**The minimum direct gap across crystals that contain aluminium and the search for a target value**

The task is to find, among 11 crystals that contain aluminium, a crystal whose minimum direct gap is 1.474 eV, within 0.200 eV. Each candidate is calculated in turn with r2SCAN as implemented in VASP.

The table below lists the known mean atomic mass of every candidate.

<table>
<tr><th>candidate</th><th>structure</th><th>mean atomic mass (u)</th></tr>
<tr><td>AlGa3InP5</td><td>R3m</td><td>50.58</td></tr>
<tr><td>Al3GaO6</td><td>Cm</td><td>24.67</td></tr>
<tr><td>Mg2AlInO5</td><td>P6_3/mmc</td><td>30.05</td></tr>
<tr><td>AlGaInN3</td><td>I4mm</td><td>42.26</td></tr>
<tr><td>Al3B3SbP2N3</td><td>P31m</td><td>28.26</td></tr>
<tr><td>ZrAl2O5</td><td>Cmcm</td><td>28.15</td></tr>
<tr><td>AlIn2N3</td><td>P-3m1</td><td>49.77</td></tr>
<tr><td>AlGa2InAs4</td><td>R3m</td><td>72.62</td></tr>
<tr><td>Al2In4B2Sb3As5</td><td>C2</td><td>79.67</td></tr>
<tr><td>Al2GaB3N6</td><td>P31m</td><td>20.01</td></tr>
<tr><td>ZnAlAsS</td><td>R3m</td><td>49.84</td></tr>
</table>

Among crystals that contain aluminium, a higher mean atomic mass has mostly gone together with a smaller minimum direct gap in earlier results, and the choice of candidates is guided by this.

The search begins with AlGaInN3. Its minimum direct gap is 1.984 eV. With the result above the target, we continue with AlIn2N3, whose mean atomic mass is higher at 49.77 u. It gives 1.672 eV. This crystal matches the target of 1.474 eV within the tolerance and is the one that was looked for.